## Finding a crystal with a set minimum direct gap among crystals of space group Cm

Which of 11 crystals of space group Cm has a minimum direct gap of 0.53 eV, within 0.10 eV? We calculate the minimum direct gap one candidate at a time with PBEsol in CP2K.

For each candidate, the volume per atom from earlier calculations is listed here.

```
candidate	volume per atom (Å³)
Al2Ga2InAs5	24.39
LuIn3O6	13.35
ZnCdHg2S4	23.85
Al2Ga3InP6	21.34
La3YO6	15.56
ZrTi2Pb3O9	13.21
Al3Ga2InAs6	24.26
Al3Ga2InSb6	30.66
Zn2Cd2SeS3	23.11
ZrSi3O8	10.49
Ga3InO6	11.49
```

Earlier results for crystals of space group Cm show that those with a larger volume per atom mostly have a smaller minimum direct gap. We use this to guide the choice.

We start with Zn2Cd2SeS3. Its minimum direct gap comes out as 1.10 eV. The value is above the target. A larger volume per atom is therefore sought, and Al2Ga2InAs5 (24.39 Å³) is calculated next, giving 0.53 eV. That matches the target within the tolerance. This crystal is the one we were looking for.